Among 10 crystals of two elements, we look for one that reaches a longitudinal speed of sound of 2.631 km/s, within 0.200 km/s, calculating each candidate with PBE in CP2K.

We know the volume per atom of each candidate from earlier calculations, and the table shows these values.

\begin{tabular}{lrr}
\hline
candidate & structure & volume per atom (Å³) \\
\hline
LuAl2 & cubic Laves & 19.29 \\
Ti3Ag & Cu3Au type & 17.23 \\
PtSi & wurtzite & 19.63 \\
InBi & wurtzite & 40.36 \\
Zn3Au & Cu3Au type & 15.51 \\
Cu3Pd & Cu3Au type & 13.00 \\
Ru3Sb & Cu3Au type & 15.61 \\
PtMo3 & Cu3Au type & 15.74 \\
NbP & I4\_1md & 16.14 \\
AlN & rock salt & 8.39 \\
\hline
\end{tabular}

The choice follows a trend from earlier results for crystals of two elements: those with a larger volume per atom mostly have a lower longitudinal speed of sound.

1. The search starts with Cu3Pd, whose longitudinal speed of sound comes out as 4.762 km/s.
2. Too high, so we pick a crystal with a larger volume per atom, namely LuAl2 at 19.29 Å³. It yields 5.066 km/s.
3. With LuAl2, the result departs from the target despite the rule of thumb, so the volume per atom alone does not settle it. Since the value is too high, we choose PtSi, with a larger volume per atom of 19.63 Å³. The calculation gives 3.430 km/s.
4. This is too high, so the next candidate has a larger volume per atom: InBi, with 40.36 Å³. It gives 2.709 km/s.

This value meets the target of 2.631 km/s, so the search has found its crystal.